At which biaxial strain in the (001) plane does the volume per atom of Co4Ru2WMo (Amm2) reach 12.61 Å³, within 0.03 Å³? We answer this with PET-OMat-S calculations in UPET 0.3.1. The choice is limited to 0, +1, +2 and +3 %, the only settings at which runs can be made.

The first run, at +3 %, gives 12.95 Å³.

The value is too high. Since stretching a crystal usually gives it more volume, the next setting to try is +1 %, which gives 12.62 Å³. This meets the target within the tolerance, and the search ends.